Locating the target band gap in a screen of crystals of space group Pm

The task is to find, among 15 crystals of space group Pm, one with a band gap of 1.06 eV within 0.07 eV. The band gap is calculated with HSE06@PBE in GPAW 26.7.0, candidate by candidate. Before these calculations, all structures had been relaxed with r2SCAN+D3(BJ).

The mean atomic mass is available for all candidates:

| candidate | mean atomic mass (u) |
|---|---|
| BiSbTe2Se | 133 |
| W2Mo2SeS7 | 72 |
| Bi4S4I3Cl | 115 |
| Be4IBr6Cl | 56 |
| GaIn3Te4 | 116 |
| Al8Se7S | 50 |
| Zr4Se7S | 79 |
| Mo4TeSe3S4 | 73 |
| W3MoTe3SeS4 | 103 |
| Bi4SeS3Cl4 | 96 |
| Al8Te3Se3S2 | 56 |
| Bi3SbTe6 | 151 |
| W2Se3S | 106 |
| W3MoTe2Se6 | 115 |
| In8Te3Se3S2 | 100 |

Among crystals of space group Pm, a higher mean atomic mass has mostly gone with a smaller band gap in earlier results, and the choice follows this. The first candidate is Al8Se7S, with a band gap of 1.88 eV. Above target. The next candidate, Mo4TeSe3S4, has a higher mean atomic mass of 73 u and gives 1.09 eV. This crystal fits the target within tolerance, so the search stops here.